# Search over strain along [0001] under uniaxial stress for a target band gap in TlGeI3 (R3m)

Below, the strain along [0001] under uniaxial stress is varied for TlGeI3 (R3m) until its band gap lies within 0.01 eV of 1.05 eV. The calculations were done in Quantum ESPRESSO 7.5 with LDA. All crystal structures were first relaxed with r2SCAN, and the calculations were then done on those structures. Keep in mind that runs exist for -0.8, 0, +0.8 and +1.6 % only.

A first calculation at 0 % yields 0.97 eV. The result is below the target. A single run does not tell us the direction, so a second one follows at +0.8 %, giving 1.01 eV.

A straight line through the two latest points meets the target at roughly +1.60 %, so the next run is at the nearest available setting, +1.6 %. It yields 1.05 eV. With this result the target of 1.05 eV is met, and the search ends.